The aim is to find the biaxial strain in the (001) plane at which the volume per atom of MgO (rock salt) reaches 9.713 Å³, within 0.020 Å³. This is determined by calculations with PBE in the unnamed plane-wave code. Calculations are available only at the following settings: -0.8, 0, +0.8 and +1.6 %.

A first calculation is carried out at -0.8 %. It gives 9.520 Å³.
With the value too low, the relation that stretching a crystal usually gives it more volume determines the side on which to continue. The run at 0 % returns 9.621 Å³.
A straight line through the last two runs reaches the target at about +0.73 %. The nearest available setting is +0.8 %, which gives 9.725 Å³.
The result matches the target within the tolerance, and the workflow stops after three runs.